This section searches 11 crystals of space group P-4m2 for one whose Fermi velocity is 5.184 ×10⁵ m/s, within 0.200 ×10⁵ m/s. Each candidate is calculated in turn with PBEsol in Quantum ESPRESSO.

The table below collects the volume per atom of the candidates, as found in earlier calculations.

```
candidate,volume per atom (Å³)
Cu2NF,11.42
Ga2SbN,18.35
FeCoN2,9.15
Cu2AsF,14.58
AlSbP2,24.42
Cu2PF,13.26
MnHgTe2,32.28
WSiC2,11.71
TaSiC2,12.22
Ni2NF,10.04
MgCuO2,10.62
```

In earlier results for crystals of space group P-4m2, a higher Fermi velocity is mostly found together with a larger volume per atom. This helps in picking the next candidate.

MgCuO2 is calculated first. Its Fermi velocity is 1.611 ×10⁵ m/s. The result lies below the target. The next candidate therefore has a larger volume per atom: AlSbP2, at 24.42 Å³, which gives 5.166 ×10⁵ m/s. The crystal therefore meets the condition, and no further candidates need to be checked.